Our question: among 11 crystals that contain sulfur, which one has a volume per atom of 23.017 Å³, to within 0.300 Å³? Each candidate is calculated separately with CHGNet 0.3.0 in the chgnet package. The table below gives the mean atomic mass of each candidate, which we know beforehand.

```
candidate         mean atomic mass (u)
Cd8SeS7 (P2/m)                   75.17
Ni3GeS4O (P-6m2)                 43.66
MgSO (R3m)                       24.12
AlAgS2 (I-42d)                   49.74
MnCu2SnS4 (I-4)                  53.62
FeNi2S4 (spinel)                 43.07
CdZnS2 (P3m1)                    60.48
InCuGeS4 (I-4)                   54.18
MgCd5SeS5 (P31m)                 68.80
PtSnS (P2_13)                   115.28
MgZnSeS (P3m1)                   50.18
```

Earlier results tell us something helpful about crystals that contain sulfur: those with a higher mean atomic mass mostly have a larger volume per atom. We let this guide the search.

First up is AlAgS2, for which we obtain 21.669 Å³. We are below the target, so we go to CdZnS2, whose mean atomic mass of 60.48 u is higher. This gives 23.150 Å³. We are now close enough to the target of 23.017 Å³, and this crystal is the one we wanted.